The task is to determine the biaxial strain in the (001) plane at which the volume per atom of CuAuSn8 (C222) reaches 25.652 Å³, within 0.030 Å³. This is addressed by calculations with PBE in VASP. Only the following settings can be evaluated: -1, -0.5, 0, +0.5 and +1 %.

The search begins at +1 %, which gives 25.802 Å³.

At this stage the result is too high. It is known that stretching a crystal usually gives it more volume. The search therefore moves to +0.5 %, where the value is 25.635 Å³.

The result is close enough to the target, and the search stops after two runs.

An interpolation between the runs places the exact value of 25.652 Å³ at approximately +0.551 %.